### Tuning the transverse strain of Si2GeSn (R3m) by strain along [0001] under uniaxial stress

Si2GeSn (R3m): vary strain along [0001] under uniaxial stress until the transverse strain is −0.13 % (tolerance 0.03 %). Calculated with GFN1-xTB using tblite. Runs are available only at -1, -0.5, +0.5 and +1 %.

Start at −0.5 %. Result: 0.13 %. The result is too high, and a crystal that is stretched in one direction usually shrinks across it. That points to +1 %, which was run next and gives −0.25 %. Estimate by straight line: +0.53 %. Next run at +0.5 %: −0.12 %. That meets the tolerance. No further runs needed.